# Finding a crystal with a set substitution energy among point defects in crystals that contain scandium

We searched 15 point defects in crystals that contain scandium for a substitution energy of 2.683 eV within 0.300 eV, running PET-OMat-S in UPET on one candidate at a time. Each candidate's change in volume per atom, taken from earlier calculations, is given in the table.

| candidate | crystal structure | defect | change in volume (%) |
|---|---|---|---|
| Sc2BiP | P6_3/mmc | As-doped, cell of 32 atoms | -1.45 |
| ScSe | I4/mmm | I-doped, −1.6% biaxial strain in the (001) plane, cell of 32 atoms | 0.96 |
| Sc4InN5 | I4/m | Mn-doped, cell of 30 atoms | -1.84 |
| ScGaCu2O4 | P-3m1 | Hg-doped, cell of 32 atoms | 2.43 |
| ScNiSb | half-Heusler | Au-doped, cell of 24 atoms | 3.11 |
| ScPt3 | Cu3Au type | Zr-doped, cell of 32 atoms | 0.39 |
| ScCo2Si2 | I4/mmm | Ni-doped, cell of 25 atoms | 0.07 |
| ScGa2InO6 | P-3m1 | Zn-doped, cell of 30 atoms | 0.93 |
| ScN | rock salt | Ca-doped, cell of 54 atoms | 1.00 |
| Sc2AlN3 | Cmc2_1 | Pb-doped, cell of 36 atoms | 3.09 |
| Sc3In2N5 | R-3m | Si-doped, cell of 30 atoms | -3.03 |
| ScZnGaO4 | R3m | Cd-doped, cell of 28 atoms | 1.84 |
| Sc5GaN6 | P-3m1 | Hf-doped, cell of 48 atoms | 0.14 |
| NaMg4Sc | F-43m | Ta-doped, cell of 24 atoms | -2.87 |
| Sc3InN4 | I4/mmm | Sn-doped, cell of 32 atoms | -0.35 |

The choice was guided by earlier results for point defects in crystals that contain scandium: a larger change in volume per atom mostly went with a higher substitution energy.

For the first candidate, Cd-doped ScZnGaO4, the substitution energy came out as 7.529 eV. The value exceeded the target, so we moved to a smaller change in volume per atom and took As-doped Sc2BiP (-1.45 %), which gave -0.809 eV. The linear estimate pointed to a change in volume per atom of about -0.07 %. Among the remaining candidates, Ni-doped ScCo2Si2 was nearest with 0.07 %, and it gave 0.062 eV. To bring the value up, we picked Ca-doped ScN, with a larger change in volume per atom of 1.00 %, and obtained 3.177 eV. A linear estimate from the last two results gave a change in volume per atom of about 0.85 %. The closest remaining candidate was Zn-doped ScGa2InO6 (0.93 %), which gave 2.359 eV. The result was below the target, so I-doped ScSe came next, at a larger change in volume per atom of 0.96 %. It gave 2.572 eV. This was the crystal the search had been looking for, found after six runs.